## ScAlN2 (P3m1) and the biaxial strain in the (0001) plane needed for a target strain normal to the plane

We look for the biaxial strain in the (0001) plane that brings the strain normal to the plane of ScAlN2 (P3m1) to 2.547 %, within 0.300 %, using PBE calculations in CP2K 2026.2. Only the settings -3, -1.5, +1.5 and +3 % are available for calculation.

At −1.5 %, the calculation returns 1.712 %.

The value so far is too low. Since a crystal that is stretched in a plane usually gets thinner across it, the next run moves to −3 %, which gives 3.206 %. The target of 2.547 % falls in the gap between neighbouring settings −3 % and −1.5 %, and both results miss it by more than the tolerance. The search therefore settles on the nearer one, −3 %, with 3.206 %, and notes that a straight line between the two results meets the target at about −2.3 %.